**Target density of states near the Fermi level: a search over crystals of space group P4/mmm that contain oxygen**

Target: a density of states near the Fermi level of 0.25 states/eV per atom, within 0.01 states/eV per atom, among 13 crystals of space group P4/mmm that contain oxygen. Candidates are computed one by one using rSCAN in VASP. The volume per atom of each candidate is known from earlier calculations and listed below.

| candidate | volume per atom (Å³) |
|---|---|
| LiInO | 13.27 |
| LiCoO2 | 8.07 |
| CdHgO2 | 13.82 |
| NaCdO2 | 12.07 |
| VPbNO2 | 11.54 |
| BaZrFe2O6 | 11.30 |
| Sr2NbSnO6 | 13.49 |
| Sr2FeNiO6 | 11.01 |
| VO2F | 12.44 |
| NaPbO2 | 13.70 |
| Sr2HfNbO6 | 13.62 |
| SbO2F | 14.54 |
| Sr2TiNbO6 | 12.73 |

The choice is guided by earlier results for crystals of space group P4/mmm that contain oxygen: where the volume per atom is larger, the density of states near the Fermi level is mostly lower. We start with SbO2F, which gives 0.09 states/eV per atom. Below the target, hence LiInO next, whose volume per atom of 13.27 Å³ is smaller. Result: 0.12 states/eV per atom. Too low. Next is VO2F, with the smaller volume per atom of 12.44 Å³, giving 0.25 states/eV per atom. That is within tolerance. This crystal is the one looked for, and the search ends.